### A density to order: picking from crystals of space group Cm that contain nitrogen

To find which of 12 crystals of space group Cm that contain nitrogen reaches a density of 3.414 g/cm³, to within 0.300 g/cm³, the candidates go through PBE calculations in VASP one at a time.

For each candidate, the table below gives its mean atomic mass, which is known beforehand.

```
candidate    mean atomic mass (u)
Al2InBN4                     29.5
WMo2N3                       69.6
Al2InN3                      35.1
AlGa4P4N                     44.4
GaIn2N3                      56.9
YScAl2N4                     30.5
B4PN3                        14.5
YScIn2N4                     52.4
YScGa2N4                     41.2
HfTiCN                       63.1
Sc3Al3Ga2N8                  29.2
Ta5NbN6                      90.1
```

A pattern from earlier results for crystals of space group Cm that contain nitrogen helps here: those whose mean atomic mass is higher mostly have a density that is higher.

For WMo2N3, the first candidate, the result is 11.409 g/cm³.

The result is too high. Aiming lower, we pick a candidate with a lower mean atomic mass, namely B4PN3 with 14.5 u, and obtain 3.284 g/cm³.

This is the crystal the search was looking for, found after two runs.